### Screening films that contain barium by ionisation energy

Goal: an ionisation energy of 3.801 eV, within 0.100 eV, among 13 films that contain barium. Method: PBEsol in GPAW 26.7.0, applied to one candidate after another. Previous calculations already give one property for each candidate. That property is the band gap. The table shows it.

| candidate | crystal structure | film | band gap (eV) |
|---|---|---|---|
| BaCa2F6(10-10) | P-3m1 | 3.5 Å | 5.910 |
| BaSrHf2O6(100) | I-42m | 5.8 Å | 3.579 |
| BaMgC2O6(11-20) | R-3m | 7.5 Å | 3.821 |
| BaTa2O6(100) | Pbam | 6.1 Å | 2.817 |
| BaAg2S2(11-20) | P-3m1 | 8.6 Å | 1.063 |
| BaSrPI(11-20) | R3m | 9.2 Å | 1.301 |
| BaTe(110) | rock salt | 14.7 Å | 1.265 |
| Ba2SnO4(001) | I4/mmm | 13.3 Å | 2.507 |
| Ba2BrCl3(001) | – | 9 Å, Br at the surface | 5.057 |
| BaSeS(010) | Cc | 4.8 Å | 1.668 |
| BaNaBi(10-10) | P-62m | 22.3 Å | 0.336 |
| BaP2C(10-10) | R-3m | 6.0 Å | 0.169 |
| BaCa2S3(11-20) | P-3m1 | 6.2 Å | 1.429 |

For films that contain barium, band gap and ionisation energy tend to rise together. A larger band gap mostly means a higher ionisation energy. This trend steers the search. We start with BaSrHf2O6(100). The result is 4.961 eV. The last result is too high. So the next candidate has a smaller band gap: Ba2SnO4(001), at 2.507 eV. It gives 3.798 eV. This is the crystal we wanted. No further candidates are needed.